Ba2MgInGe2 (Pmm2): finding the share of Ge replaced by Si that gives a chosen mean nearest-neighbour distance

The aim here is to find the share of Ge replaced by Si that gives Ba2MgInGe2 (Pmm2) a mean nearest-neighbour distance of 2.9633 Å, within 0.0002 Å. I ran the calculations with PET-MAD-S 1.6 in UPET. The settings are limited to 0, 25, 50, 75 and 100 %, so any run has to use one of them.

I began with a run at 50 % and got 2.9689 Å. The value is too high, and one run alone does not show the direction. A second run at 0 % gave 2.9819 Å. The last two runs put the target at about 72 % on a straight line. At 75 %, the nearest available setting, I got 2.9634 Å. Since this lies within the tolerance, no further runs were needed. The search took three runs in total.